### Finding a crystal with a chosen effective electron mass among crystals that contain indium

Using mBJ calculations in VASP, one crystal at a time, we look among 10 crystals that contain indium for an effective electron mass of 0.247 mₑ, within 0.020 mₑ. The calculations were done on structures relaxed beforehand with a separate method, PBEsol. Earlier calculations give the band gap of each candidate, as listed in the table below.

```json
[
  {"candidate": "GaIn3Sb3As", "structure": "Cm", "band gap (eV)": 0.38},
  {"candidate": "In2CdS4", "structure": "spinel", "band gap (eV)": 2.76},
  {"candidate": "MgIn2S4", "structure": "spinel", "band gap (eV)": 3.01},
  {"candidate": "MgZnIn4O8", "structure": "F-43m", "band gap (eV)": 3.63},
  {"candidate": "AlIn3O6", "structure": "R3", "band gap (eV)": 3.63},
  {"candidate": "ScAl2InO6", "structure": "R3", "band gap (eV)": 5.42},
  {"candidate": "AlGa2InSb4", "structure": "Cm", "band gap (eV)": 0.59},
  {"candidate": "ScAlIn2O6", "structure": "R3", "band gap (eV)": 4.46},
  {"candidate": "NaInO2", "structure": "R-3m", "band gap (eV)": 4.27},
  {"candidate": "In3As2P", "structure": "P3m1", "band gap (eV)": 0.83}
]
```

Among crystals that contain indium, earlier results show that a larger band gap mostly goes with a larger effective electron mass. This trend helps us decide which candidate to try next. For AlGa2InSb4, our first candidate, the result is 0.062 mₑ. That falls short, so we pick a candidate with a larger band gap, namely In2CdS4 (2.76 eV), which yields 0.211 mₑ. A linear estimate from the last two points places the target at a band gap of roughly 3.28 eV. We therefore take MgIn2S4 (3.01 eV), the nearest of those left, and obtain 0.465 mₑ. We now check whether any candidate remains worth computing. The results collected so far, interpreted through the rule that guided the search, indicate that the wanted crystal has a band gap between 2.76 eV and 3.01 eV. Among the untried candidates there is none with a band gap in that range, so the search for 0.247 mₑ ends here after three runs. The closest value we reached was 0.211 mₑ, belonging to In2CdS4.